## Finding the biaxial strain in the (110) plane that gives MnFeNi9Pt (P4mm) the wanted volume per atom

Using PBE in VASP, I search for the biaxial strain in the (110) plane at which the volume per atom of MnFeNi9Pt (P4mm) equals 11.44 Å³, within 0.03 Å³. The settings at which I am able to carry out runs are -2, -1, 0, +1 and +2 %.

A run at 0 % comes first, and it yields 11.59 Å³.

My result is too high at this point. Since stretching a crystal usually gives it more volume, the next setting should be -1 %. It gives 11.44 Å³.

I have reached the target of 11.44 Å³: -1 % gives 11.44 Å³, and the search needed two runs.